## Finding the biaxial strain in the (001) plane that gives NiO (rock salt) the wanted volume per atom

The task is to find out at which biaxial strain in the (001) plane the volume per atom of NiO (rock salt) equals 8.614 Å³, within 0.010 Å³, using calculations with PBEsol in VASP 6.6.1. Only the settings -2, -1, 0, +1 and +2 % can be used for the runs, so we have to pick from this list.

At 0 %, the first calculation gives 8.682 Å³. Our result is too high, so we need to move the setting. We know that stretching a crystal usually gives it more volume. That points us to −2 %, which gives 8.562 Å³. With a straight line through the two latest results, we expect the target near −1.1 %. The nearest setting we have is −1 %, and there we get 8.612 Å³. Good, that lies within the tolerance of the target value. The search ends here.